Search among films that contain barium for a specified value of the ionisation energy

The task is to identify which of 11 films that contain barium has an ionisation energy of 4.008 eV within 0.070 eV. Candidates are calculated one after another with LDA, using GPAW.

Earlier calculations provide the mean nearest-neighbour distance of every candidate, as summarised in the table below.

```
candidate      crystal structure                     film  mean nearest-neighbour distance (Å)
BaCuTeF(100)              P4/nmm                    4.3 Å                                 2.52
BaSnPbO4(001)                  –  13 Å, Pb at the surface                                 2.20
BaSrSnO4(001)                  –  13 Å, Sr at the surface                                 2.20
BaCO3(001)                  Pnma                   13.3 Å                                 1.56
BaS(110)               rock salt                   17.8 Å                                 3.06
Ba2PCl(11-20)               R-3m                    6.8 Å                                 3.06
Ba2SrS3(001)                   –   9 Å, Ba at the surface                                 2.95
BaZn2As2(010)               Pnma                    6.3 Å                                 2.57
BaSnS2(010)               P2_1/c                    5.9 Å                                 2.65
Ba2SnO4(001)                   –  13 Å, Ba at the surface                                 2.23
BaCuP(11-20)            P6_3/mmc                    8.2 Å                                 2.52
```

For films that contain barium, a larger mean nearest-neighbour distance has been found in earlier results to go mostly with a lower ionisation energy, and the selection was guided accordingly. The search is started with BaCuP(11-20), which gives 3.092 eV. As the value falls short of the target, a candidate with a smaller mean nearest-neighbour distance is chosen, namely BaSnPbO4(001) (2.20 Å), which yields 5.431 eV. As the value exceeds the target, a candidate with a larger mean nearest-neighbour distance is chosen, namely Ba2SnO4(001) (2.23 Å), which yields 4.071 eV. As this value lies within the tolerance of the target, the search among the crystals was concluded with this candidate.